# Matching a chosen effective electron mass among crystals of space group R3m: a worked exercise

There are 11 candidates, all of them crystals of space group R3m. We want one with an effective electron mass of 0.57 mₑ, accurate to 0.05 mₑ. The calculations use WC, run in SIESTA.

Before starting, we collect the minimum direct gap of each candidate. These results come from earlier calculations and appear in the table below.

| candidate | minimum direct gap (eV) |
|---|---|
| Mg2ZnCdO4 | 1.507 |
| RbClO3 | 4.608 |
| SnPbSeS | 1.231 |
| Al5Sb2P3 | 0.585 |
| CdSnTeSe | 0.895 |
| CsClO3 | 4.726 |
| KClO3 | 4.507 |
| SrZrO3 | 3.693 |
| ScZnInO4 | 1.828 |
| Zn3GaInO6 | 1.095 |
| CaHfO2F2 | 4.544 |

Earlier results give us a guide for crystals of space group R3m. The minimum direct gap and the effective electron mass mostly rise together in them. So a larger minimum direct gap points to a larger effective electron mass.

Step 1: calculate RbClO3. The result is 1.16 mₑ. This is too high. So we choose a crystal with a smaller minimum direct gap: ScZnInO4, with 1.828 eV. It gives 0.26 mₑ. Too low. Next comes SrZrO3, with a larger minimum direct gap of 3.693 eV. It yields 0.60 mₑ. The value matches the target within the tolerance. This crystal is the one sought, found after three runs.